Calculations with PBE in VASP 6.6.1 were used to find the biaxial strain in the (001) plane that brings the in-plane stress of HfO2 (P2_1/c) to 4.2 GPa within 0.8 GPa. Calculations are available only at -2, -1, +1 and +2 %.

The search starts at +2 %, with a result of 7.7 GPa.

The result is too high. The side of the next step is fixed by the fact that more stretching needs more tensile stress, and the run at +1 % gave 4.0 GPa.

With this result inside the tolerance, the search is complete. It required two runs.